The aim is to find the strain along [100] under uniaxial stress at which the density of Sc2GeTe2Se2 (I-4m2) reaches 5.116 g/cm³ within 0.006 g/cm³. Each run uses r2SCAN in VASP 6.6.1. Only the settings 0, +0.75, +1.5 and +2.25 % are available for calculation.

A first calculation at +2.25 % gives 5.048 g/cm³. The last result was too low. The relevant physical fact is that stretching a crystal usually lowers its density. Accordingly, +1.5 % was chosen next. This run gave 5.076 g/cm³.

A linear estimate gives about +0.43 %. The nearest setting that can be used is +0.75 %. It gives 5.105 g/cm³. The change was in the right direction but too small. A run further on, at 0 %, gives 5.133 g/cm³. No available setting meets the target of 5.116 g/cm³ within the tolerance. The target falls between the results for 0 % and +0.75 %, which are adjacent settings. Of these two, +0.75 % comes closest, with 5.105 g/cm³. Linear interpolation places the target at about +0.46 %.